**Searching crystals of space group R3m that contain fluorine for a wanted minimum direct gap**

Let's search 9 crystals of space group R3m that contain fluorine for one whose minimum direct gap comes to 4.8 eV, within 0.2 eV, calculating one candidate at a time with HSE06@PBE in GPAW. One thing to keep in mind is that the structures were relaxed beforehand with a different method, PBE. Already known for each candidate is its mean atomic mass, shown below.

| candidate | mean atomic mass (u) |
|---|---|
| BaZrO2F2 | 49.8 |
| Cs2GaTlI3F3 | 97.8 |
| CsLaNF | 76.2 |
| Cs2GaTlCl3F3 | 70.3 |
| CaHfO2F2 | 48.1 |
| Ca2ClF3 | 28.8 |
| BaHfO2F2 | 64.3 |
| HfPbO2F2 | 75.9 |
| Cs2GaTlBr3F3 | 83.7 |

We can lean on earlier results here. For crystals of space group R3m that contain fluorine, a higher mean atomic mass mostly comes with a smaller minimum direct gap. Our first calculation is for CsLaNF, which comes to 2.5 eV. The result lies below the target. The next candidate therefore has a lower mean atomic mass, namely BaZrO2F2 at 49.8 u, and gives 6.2 eV. A linear estimate from the last two results suggests a mean atomic mass of roughly 59.8 u. The nearest remaining candidate is BaHfO2F2, with 64.3 u, and it gives 6.4 eV. Here the rule of thumb fails, since BaHfO2F2 ends up further from the target, so something besides the mean atomic mass plays a part. A candidate with a higher mean atomic mass should bring the value down. The next one is HfPbO2F2, whose mean atomic mass is 75.9 u, and it gives 4.9 eV. This is the crystal that meets 4.8 eV, and we stop.